**Pressure as a handle on the minimum direct gap of H3C4S2NO (P-1)**

The task is to find the pressure that brings the minimum direct gap of H3C4S2NO (P-1) to 1.90 eV, within 0.01 eV, using HSE06+D3 in VASP. Our options for the calculation are 0, 0.5, 1 and 1.5 GPa. Any answer has to be one of these.

We start at 0 GPa and get 2.05 eV. Look at where we started: an end of the range, and the value was already too high. Only one direction is left, so we go to 0.5 GPa, which gives 1.97 eV.

Drawing a straight line through these two points, the target falls at roughly 0.94 GPa. We go to 1 GPa, the closest setting we can use, and get 1.90 eV. So we are within the tolerance of the target and can stop here.